Target: a minimum direct gap of 5.51 eV ± 0.02 eV for LaCN2Cl (P2_1/m). The setting varied is biaxial strain in the (001) plane, and each run is an HSE06@PBE calculation in GPAW 26.7.0. The crystal structures had been relaxed beforehand with PBEsol, not with the method used for these calculations. The available settings are limited to -3.6, -2.4, -1.2 and 0 %.

Starting at −3.6 %, the value obtained is 5.41 eV. An undershoot at the very first run, which used the outermost setting, leaves a single direction open. Moving one step in that direction, to −2.4 %, gives 5.52 eV. That lies close enough to 5.51 eV, and the search stops after two runs. Between the runs, an interpolated estimate for exactly 5.51 eV is −2.51 %.